The question to be answered is at which biaxial strain in its plane the minimum optical phonon frequency of Ge2PBr (single layer) reaches 41.5 cm⁻¹, within 0.4 cm⁻¹. It is answered by calculations with PET-OMAD-S in UPET. Only a limited set of settings is available for the calculations, namely -2, -1, 0, +1 and +2 %.

A starting value of 45.0 cm⁻¹ is obtained at -2 %.

The first run is made at an extreme setting and yields a value that is too high. The remaining settings all lie on one side of it, so 0 % is chosen next. The result is 41.8 cm⁻¹.

The result agrees with the target within the tolerance, so the search is stopped after two runs.